Search over strain along [001] under uniaxial stress for a target minimum direct gap of W2MoO9 (Cmmm)

Target: minimum direct gap of W2MoO9 (Cmmm) equal to 0.582 eV (tolerance 0.007 eV). Varied: strain along [001] under uniaxial stress. Method: PBE, Quantum ESPRESSO. The data set contains runs at -1.5, 0, +1.5 and +3 % and at no other settings.

The first run, at 0 %, gives 0.562 eV.

Since the result falls short of the target and one run cannot show the trend, +1.5 % is tried next. Result: 0.501 eV.

Reversing direction, the run at -1.5 % gives 0.582 eV.

This value meets the target within the tolerance, and the search is finished after three runs.